Locating a crystal of specified Debye temperature among crystals that contain calcium

Candidates are drawn from 15 crystals that contain calcium, and for each in turn the Debye temperature is calculated with PBEsol in the unnamed code. The aim is a value of 668.1 K, within 20.0 K. The following table gives the known mean atomic mass of every candidate.

```
candidate    structure  mean atomic mass (u)
Ca3VS4           Pm-3m                    37
CaCuBi          P6_3mc                   104
CaMg5Se6            Cm                    53
Ca3MgSe4          Imm2                    58
Ca3La3Cd2         R-3m                    95
CaCl2             Pnnm                    37
SrCaO2           P-3m1                    40
CaCu2SiSeS3         Cm                    46
CaMgO4          P2_1/c                    21
SrCaCd4P4         C2/m                    70
Sr4CaO5           I4/m                    47
SrCa              R-3m                    64
Ca2Cl3F         Pmn2_1                    34
CaB6             Pm-3m                    15
CaMnF6           Fm-3m                    26
```

Among crystals that contain calcium, a higher mean atomic mass has mostly gone with a lower Debye temperature in earlier results, and the choice is guided by this. The first calculation, for Sr4CaO5, yields 467.9 K. The value lies below the target, so CaMgO4, whose mean atomic mass of 21 u is lower, is calculated next, giving 543.6 K. With the result below the target, CaB6 follows, having a mean atomic mass of 15 u, which is lower. Its result is 893.4 K. The mean atomic mass of the wanted crystal should lie between 15 u and 21 u, on the evidence of the results so far and the rule behind the search. No untried candidate is to be found there, so the search stopped after three runs. The nearest result was 543.6 K, for CaMgO4.